Screening crystals of space group Pm for transverse speed of sound

Which of 12 crystals of space group Pm has a transverse speed of sound of 1.32 km/s, within 0.06 km/s? The transverse speed of sound is calculated with PET-OMAD-S in UPET, one candidate at a time. Below is the mean nearest-neighbour distance of each candidate, taken from earlier calculations.

| candidate | mean nearest-neighbour distance (Å) |
|---|---|
| YAlIn2N4 | 2.0396 |
| ZrHfSiGe | 2.6117 |
| Al3GaSb4 | 2.6542 |
| Cd6Te3Se2S | 2.6425 |
| Al2GaInSb4 | 2.6747 |
| Li6WSiO8 | 1.7821 |
| Sc4Al3GaN8 | 2.0783 |
| Sc2ZnSnN4 | 2.0492 |
| PdPtGe | 2.5025 |
| Hg6Sn2TeSe7 | 2.7777 |
| Cu4BiSb3S8 | 2.3245 |
| TaNb3Se6 | 2.5657 |

For crystals of space group Pm, earlier results link the mean nearest-neighbour distance to the transverse speed of sound: where the mean nearest-neighbour distance is larger, the transverse speed of sound is mostly lower. The choice of candidates follows this.

For PdPtGe, the first candidate, the transverse speed of sound comes out as 1.60 km/s.

Since the value is above the target, ZrHfSiGe is chosen for its larger mean nearest-neighbour distance of 2.6117 Å. Its result is 2.87 km/s.

Contrary to the rule, ZrHfSiGe leads away from the target. The mean nearest-neighbour distance alone does not decide the outcome, and the search continues. With the value too high, the next candidate is Hg6Sn2TeSe7, with a larger mean nearest-neighbour distance (2.7777 Å). It yields 1.34 km/s.

This is the crystal that was looked for, and the search ends.